Searching crystals that contain hydrogen for a given minimum direct gap

We have 11 crystals that contain hydrogen, and we want the one whose minimum direct gap comes to 3.86 eV, give or take 0.10 eV. Each candidate gets its own r2SCAN calculation in VASP. To guide the choice we have the mean atomic mass for all candidates, as listed here.

| candidate | structure | mean atomic mass (u) |
|---|---|---|
| Na2InH4O4F | P4/nmm | 20.65 |
| BaAlSiH | P3m1 | 48.35 |
| CaGaGeH | P3m1 | 45.86 |
| SrHF | P4/nmm | 35.88 |
| Cs2GeH6 | Fm-3m | 38.28 |
| Li2PdH4 | I4/mmm | 17.76 |
| CsKGeH6O6 | R3 | 23.11 |
| Zn2PHO5 | P-1 | 26.97 |
| AlTlH4 | I4/mcm | 39.23 |
| YH2Cl | P6/mmm | 31.59 |
| KAuH2S2 | Pm | 50.37 |

We can use a trend from earlier results: among crystals that contain hydrogen, when the mean atomic mass goes up, the minimum direct gap mostly goes down. So when the minimum direct gap should be smaller, we pick a candidate whose mean atomic mass is higher.

Our first choice is AlTlH4, and we get 0.29 eV. This is below the target. The next crystal is Na2InH4O4F, whose mean atomic mass of 20.65 u is lower. It gives 3.86 eV. That matches the target of 3.86 eV, and we can stop after two runs.